## Selection from crystals of three elements by band gap

Which of 13 crystals of three elements has a band gap of 5.676 eV, within 0.200 eV? The band gap is calculated with HSE06 in VASP 6.6.1, one candidate at a time. The calculations used structures previously relaxed with PBE.

The candidates and their known mean atomic mass are as follows.

```
candidate  structure  mean atomic mass (u)
CdHg4S5        I-4m2                   108
CdTiO3           R-3                    42
ScAlN2        P4/mmm                    25
SiGeS4           I-4                    38
Ta2Pb2O7       Fd-3m                    81
Zn2TeS           R3m                    73
Ga4AsP3        P-43m                    56
AgSbO3         Fd-3m                    56
Cd4TeSe3       P-43m                   102
Na2SeO4         Fddd                    27
TiSi2O6           C2                    22
CsAlH4         I-4m2                    27
GeSiC2           R3m                    31
```

Among crystals of three elements, those with a higher mean atomic mass have mostly had a smaller band gap in earlier results, and the search uses this as a guide.

The first candidate is SiGeS4, with a calculated band gap of 3.546 eV. With the result too low, the search turns to a lower mean atomic mass. TiSi2O6, with 22 u, gives 5.863 eV. The result agrees with the target of 5.676 eV within the tolerance. The search ends with this crystal.